A series of PET-MAD-S 1.6 calculations with UPET 0.3.1 was used to identify the share of W replaced by In at which the density of W (bcc) comes to 17.5 g/cm³, within 0.6 g/cm³. Calculations are available only at the following settings: 0, 25, 50, 75 and 100 %.

We began at 50 %, which yields 13.8 g/cm³. This is too low, and since the direction of change is not yet known, a second run was made at 25 %. It gives 16.4 g/cm³.

The previous change moved the value toward the target without reaching it. Proceeding further, to 0 %, yields 19.2 g/cm³. The search ends without a setting that meets the tolerance. The target of 17.5 g/cm³ falls between the results obtained at 0 % and 25 %, which are adjacent among the available settings. The nearest value, 16.4 g/cm³, belongs to 25 %. A straight line between the two results would reach the target at about 15 %.

The table below summarizes all runs described above, in chronological order.

| share replaced (%) | density (g/cm³) |
|---|---|
| 50 | 13.8 |
| 25 | 16.4 |
| 0 | 19.2 |